# Adjustment of biaxial strain in the (010) plane to reach the required maximum zone-centre phonon frequency without LO shift of BN (Fmm2)

Target: a maximum zone-centre phonon frequency without LO shift of 1483 cm⁻¹ for BN (Fmm2), tolerance 10 cm⁻¹. Variable: biaxial strain in the (010) plane. Calculations: rev-vdW-DF2 in VASP 6.6.1. The accessible settings are limited to -3.6, -2.4, -1.2 and 0 %.

Starting at 0 %, the calculation gives 1342 cm⁻¹.

Result of the first run, made at an extreme setting: too low. This leaves settings on one side only. -2.4 % is run next and gives 1479 cm⁻¹. The target of 1483 cm⁻¹ is met within tolerance, and the search stops here.